### Which biaxial strain in the (0001) plane yields the wanted minimum direct gap for Si3Ge3N8 (P-6)

Task: find the biaxial strain in the (0001) plane at which the minimum direct gap of Si3Ge3N8 (P-6) reaches 3.5 eV, within 0.1 eV. Calculations with PBE in SIESTA answer this. The crystal structures were relaxed beforehand with PBEsol. Runs are possible only at -1.5, 0, +1.5 and +3 %.

The first run, at +1.5 %, gives 3.0 eV. Below target. A second run at 0 % is needed to see the direction, and it gives 3.3 eV.

From the last two runs, a linear estimate gives roughly -1.0 %. -1.5 % is the nearest setting on offer, and it yields 3.5 eV. With 3.5 eV, the run at -1.5 % meets the target. This took three runs in all.

For reference, the runs in the order they were carried out:

```
strain (%)  minimum direct gap (eV)
1.5                             3.0
0                               3.3
-1.5                            3.5
```